This memo reports a search among 10 crystals that contain beryllium for one with a band gap of 2.88 eV, to within 0.30 eV. Candidates are calculated one after another with GLLB-SC using GPAW 26.7.0. The crystal structures had been relaxed with r2SCAN before these calculations. Listed below is the mean atomic mass of each candidate, known in advance.

```
candidate,structure,mean atomic mass (u)
ZnBe2Br6,C222,62.5
BeCd2SeS2,P3m1,62.8
Zn2BeHg3Te6,Cm,125.6
BeSe,P4_2/mnm,44.0
ZnBe2H6,C222,9.9
BePb2SeS2,P3m1,94.4
ZnBe5Cd3Hg3S12,P31m,59.8
BeTeO4,I-4,33.4
ZnBeCdSe3,P3m1,70.6
BeF2,P6_222,15.7
```

Guided by earlier results for crystals that contain beryllium, where a higher mean atomic mass mostly came with a smaller band gap, the search picks candidates accordingly. A first calculation for BeTeO4 returns 5.62 eV. Next, ZnBe5Cd3Hg3S12, picked for its higher mean atomic mass of 59.8 u because the last value was too high. It returns 1.85 eV. Drawing a straight line through the last two points places the target near a mean atomic mass of 52.6 u. BeSe (44.0 u) is nearest among those left and gives 4.68 eV. Search status: closed without a match. Based on the results so far and the rule guiding the search, the wanted crystal should have a mean atomic mass between 44.0 u and 59.8 u. None of the untried candidates falls in that range. The closest result was that of ZnBe5Cd3Hg3S12, at 1.85 eV.